Searching among crystals of space group P-43m for a target minimum optical phonon frequency

Among 10 crystals of space group P-43m, we look for a minimum optical phonon frequency of 273.11 cm⁻¹, within 7.00 cm⁻¹, by computing one candidate at a time with PBEsol in Quantum ESPRESSO 7.5.

For each candidate, the bulk modulus is known from earlier calculations, as the following table shows.

| candidate | bulk modulus (GPa) |
|---|---|
| Zn4TeSe3 | 61 |
| ZnCd3S4 | 65 |
| AlB3P4 | 136 |
| InB3N4 | 278 |
| InB3Sb4 | 79 |
| Na2Cd3Te4 | 29 |
| In4As3P | 58 |
| Si7Ge | 91 |
| Al4AsP3 | 83 |
| Cs4SeS4 | 14 |

We select candidates using earlier results for crystals of space group P-43m, in which a higher bulk modulus mostly accompanies a higher minimum optical phonon frequency.

Our first calculation, for Al4AsP3, gives 113.85 cm⁻¹.

This is too low, so we turn to a crystal with a higher bulk modulus: InB3N4, with a bulk modulus of 278 GPa, gives 272.74 cm⁻¹.

The crystal thus meets the target of 273.11 cm⁻¹, and no further candidate is needed.